Which of 10 crystals that contain manganese reaches a maximum lasting d-shell moment of 4.9 μB, within 0.1 μB? To answer this, the maximum lasting d-shell moment is computed with PBEsol+DMFT in w2dynamics for one candidate at a time. Structural relaxation was carried out earlier with r2SCAN, and the relaxed structures served as input for these calculations. The DMFT results are for the paramagnetic state at 600 K.

For each candidate, the maximum instantaneous d-shell moment is known from previous calculations. The values are as follows.

| candidate | structure | max. instantaneous moment of a d shell (μB) |
|---|---|---|
| MnGa4Ir3 | Im-3m | 2.48 |
| MnCuAgSnSe4 | I-4 | 4.55 |
| MnCo5Pt2 | I4/mmm | 3.76 |
| MnAl | CsCl type | 2.90 |
| Mn5Ge2 | C2/c | 3.53 |
| Mn3GaCo4 | P4/mmm | 3.55 |
| MnNiF6 | R-3 | 3.08 |
| Mn4C3O | R-3m | 3.23 |
| MnPt3 | Cu3Au type | 4.07 |
| Mn3BeSe4 | P-43m | 4.83 |

For crystals that contain manganese, a larger maximum instantaneous d-shell moment has mostly been found together with a larger maximum lasting d-shell moment in earlier results. The search uses this to decide which candidate to calculate next. The search starts with MnCo5Pt2, and the calculation gives 3.6 μB. This is too low, so the next candidate should have a larger maximum instantaneous d-shell moment. The choice is Mn3BeSe4, whose maximum instantaneous d-shell moment is 4.83 μB, and it gives 4.8 μB. The result matches the target of 4.9 μB within the tolerance, so the search stops with this crystal.